At which pressure does Si7Ge2Sn7 (P3m1) reach a volume per atom of 25.0 Å³, within 0.1 Å³? We determine this by PET-MAD-S 1.6 calculations with UPET 0.3.1. No settings other than 0, 1, 2, 3 and 4 GPa can be used for a run.

We start at 3 GPa and obtain 25.4 Å³.

Known from physics: pressure lowers the volume per atom. With the current value too high, the search moves to 4 GPa and obtains 25.0 Å³.

Since this value is within the tolerance, we stop here, after two runs.